**Which biaxial strain in the (001) plane gives ZrHfN2 (P4/mmm) the wanted mean nearest-neighbour distance**

Goal: a mean nearest-neighbour distance of 2.2464 Å for ZrHfN2 (P4/mmm), within 0.0010 Å, by choice of biaxial strain in the (001) plane. The runs are done with PBEsol in GPAW. Only the settings 0, +0.8, +1.6 and +2.4 % are available for runs.

The search begins at 0 %, with a result of 2.2611 Å. The first result, taken at an end of the range, was too high. This leaves only one direction open. Running with +0.8 % gives 2.2534 Å.

Fitting a straight line to the last two results puts the target near +1.53 %. The run at +1.6 %, the nearest setting, gives 2.2459 Å. This falls within the tolerance. The search is complete after three runs.

The following table summarizes every run in the order in which it was performed.

| strain (%) | mean nearest-neighbour distance (Å) |
|---|---|
| 0 | 2.2611 |
| 0.8 | 2.2534 |
| 1.6 | 2.2459 |